Searching among crystals that contain arsenic for a prescribed effective hole mass

Which of 13 crystals that contain arsenic has an effective hole mass of 0.512 mₑ, within 0.040 mₑ? Calculations with PBEsol in the unnamed code answer this, one candidate at a time.

For each of the candidates, the minimum direct gap has been determined in previous calculations. The values are as follows.

```
candidate   structure  minimum direct gap (eV)
AlGa2AsP2        P3m1                      1.3
Mg4As2Te        P-6m2                      0.9
Ge2As2O        Cmc2_1                      0.8
LiWAsO6          Imma                      2.6
MgAs2O6          C2/m                      2.7
AlGaAsP            Pm                      1.3
In7AsP6            Cm                      0.4
Al3As2P          P3m1                      2.1
CdSiAs2         I-42d                      0.6
Al5As2P3         Imm2                      1.2
Al4GaAsP4         R3m                      1.8
Al5Sb2As3        Imm2                      0.7
Al3In2AsP4        R3m                      1.6
```

For crystals that contain arsenic, earlier results suggest a simple guide: a larger minimum direct gap usually comes with a larger effective hole mass. The choice of candidates follows this rule.

The search starts with In7AsP6, and the result is 0.086 mₑ. As the last result is too low, we move to Mg4As2Te, whose minimum direct gap is larger at 0.9 eV, and obtain 0.539 mₑ. The value lies within the tolerance, so this is the crystal the search was meant to find.